We search for the biaxial strain in the (001) plane at which the Fermi velocity of LaS (rock salt) equals 6.92 ×10⁵ m/s within 0.02 ×10⁵ m/s, using PBEsol in FLEUR. Before these calculations, all structures were relaxed with a different method, PBE. Runs can only be done at -1, 0, +1 and +2 %. Nothing in between is available.

The first run, at 0 %, gives 6.80 ×10⁵ m/s. With the value too low and no trend from one run, the next calculation at +2 % gives 6.49 ×10⁵ m/s. Joining the last two results by a straight line gives about -0.8 % for the target. At -1 %, the nearest setting, the result is 6.92 ×10⁵ m/s. The target of 6.92 ×10⁵ m/s is met within the tolerance, and the search finishes after three runs.

For reference, the runs are collected here in the order in which they were carried out.

| strain (%) | mean Fermi velocity (×10⁵ m/s) |
|---|---|
| 0 | 6.80 |
| 2 | 6.49 |
| -1 | 6.92 |